# Biaxial strain in the (11-20) plane and the band gap of AlGaIn2O6 (R3)

Calculations with HSE06@PBE in GPAW were run to find the biaxial strain in the (11-20) plane that brings the band gap of AlGaIn2O6 (R3) to 3.51 eV, within 0.02 eV. With PBEsol, the crystal structures had been relaxed prior to the calculations reported here. Runs are restricted to 0, +1, +2 and +3 %, and no intermediate settings can be computed.

The search begins at +3 %, which gives 3.39 eV. A value that is too low, from a first run at an extreme setting, leaves settings on one side only. Next in line was +2 %, which gave 3.52 eV. With this, the search is complete after two runs.